We used ABINIT 10.8.3 with PBEsol to work out which share of Ba replaced by Sr gave Ba3ZrTi2O9 (P-3m1) a mean nearest-neighbour distance of 2.1426 Å, allowing 0.0020 Å either way. Only the settings 0, 33.3, 66.7 and 100 % are admissible for the calculations.

To begin with we ran at 0 %, and the result was 2.1555 Å.

That first run, at the outermost setting, gave a value that was too high. Nothing lay past it, so we went the other way to 33.3 %, and the result was 2.1417 Å.

So we had hit the target within the tolerance and stopped.